# Pb (fcc): the pressure that gives a chosen Fermi velocity

Search over pressure for Pb (fcc). Target Fermi velocity: 14.665 ×10⁵ m/s within 0.040 ×10⁵ m/s. Each run is a PBEsol calculation in VASP 6.6.1. Calculations can be done for 0, 1, 2 and 4 GPa and for no other settings.

The search starts at 0 GPa, which gives 14.251 ×10⁵ m/s.

An extreme setting was used for the first run. The value it gave was too low. The search can only move one way from there. 2 GPa came next. It gave 14.679 ×10⁵ m/s.

This lies within the tolerance. The search ends.

Exactly 14.665 ×10⁵ m/s corresponds to about 1.93 GPa, interpolated between runs.